This section asks one question. What pressure gives Sr2CaTi3O9 (P4/mmm) a density of 4.85 g/cm³, within 0.01 g/cm³? Runs with PET-MAD-S 1.6 in UPET 0.3.1 settle it. The calculations can be done at 0, 1.5, 3, 4.5 and 6 GPa only.

We start at 0 GPa. The result is 4.74 g/cm³. A value that is too low calls for a change of setting. Since pressure raises the density, the change went toward 1.5 GPa. This gave 4.78 g/cm³. A straight line through the last two runs reaches the target at about 4.1 GPa. The nearest available setting is 4.5 GPa. It gives 4.85 g/cm³. The search ends here. The setting 4.5 GPa gives 4.85 g/cm³, which meets the target.